For BaHg (CsCl type), the task is to find the biaxial strain in the (001) plane at which the mean nearest-neighbour distance equals 3.631 Å to within 0.002 Å. The runs below are PBE calculations done in VASP. You may choose only among -1, 0, +1 and +2 %, since no other settings can be run.

The search begins with a run at +1 %, which gives 3.649 Å. We know that stretching a crystal usually moves its atoms apart. With the current value too high, this points to -1 % as the next setting, which gives 3.617 Å.

If we draw a straight line through the last two results, it meets the target at roughly -0.1 %. We use the closest setting, 0 %, and obtain 3.632 Å. This is within the tolerance, so the search ends after three runs.